## Looking through crystals that contain carbon for the right minimum direct gap

Among 10 crystals that contain carbon, I looked for one with a minimum direct gap of 4.983 eV, within 0.200 eV, calculating one at a time with PBEsol in VASP 6.6.1. For each candidate, the mean nearest-neighbour distance is known from previous calculations:

| candidate | mean nearest-neighbour distance (Å) |
|---|---|
| CaZnC2O6 (R-3) | 1.48 |
| CaC2 (P-1) | 1.69 |
| Si5SnC6 (Cm) | 1.90 |
| Si4SnC5 (Imm2) | 1.91 |
| CO2 (C222_1) | 1.38 |
| SnH5CBr3N2 (Amm2) | 1.61 |
| ScIn3C3 (P6_3/mmc) | 2.27 |
| Y2CN2O2 (P-3m1) | 1.79 |
| Ge2CO6 (C222) | 1.54 |
| HfC (P3m1) | 2.15 |

For crystals that contain carbon, previous results suggest that the mean nearest-neighbour distance and the minimum direct gap mostly move in opposite directions. Candidates with a larger mean nearest-neighbour distance should therefore have a smaller minimum direct gap, and I chose on that basis. The first candidate was CaC2, and its minimum direct gap came out as 2.344 eV. With the result too low, CO2 came next because of its smaller mean nearest-neighbour distance (1.38 Å). It gave 6.913 eV. The value was above the target. Going to a larger mean nearest-neighbour distance meant SnH5CBr3N2, at 1.61 Å, which gave 0.757 eV. Drawing a straight line through the last two points suggests a mean nearest-neighbour distance of roughly 1.45 Å. The closest remaining candidate is CaZnC2O6, at 1.48 Å, which gave 4.933 eV. Since this is within the tolerance, this crystal is the answer, found after four runs.